**Target effective electron mass in crystals of three elements**

Which of 11 crystals of three elements has an effective electron mass within 0.030 mₑ of 0.159 mₑ? Candidates are calculated one by one with SCAN in VASP 6.6.1. The calculations use geometries relaxed earlier with r2SCAN.

Earlier calculations give the minimum direct gap for every candidate, as shown in the following table.

| candidate | structure | minimum direct gap (eV) |
|---|---|---|
| ZrSiO4 | Pmma | 4.63 |
| Zn5HgTe6 | Cm | 1.01 |
| YSc4N5 | R-3m | 1.19 |
| LaYO3 | P3m1 | 4.31 |
| Ca2PbO4 | Pbam | 2.06 |
| Cu3AgBr4 | P-43m | 0.73 |
| AlBP2 | P3m1 | 1.28 |
| K2SnCl6 | Fm-3m | 2.90 |
| YSbO4 | I4_1/amd | 3.05 |
| YH2Cl | P6/mmm | 1.62 |
| Ca4Nb2O9 | P-3m1 | 3.54 |

Earlier results for crystals of three elements show that those with a larger minimum direct gap mostly have a larger effective electron mass. This guides the choice of the next candidate. The search starts with YH2Cl, which gives 0.635 mₑ. To bring the value down, Cu3AgBr4 is calculated next, with a smaller minimum direct gap of 0.73 eV. It yields 0.180 mₑ. This is within the tolerance. The search ends after two runs with this crystal.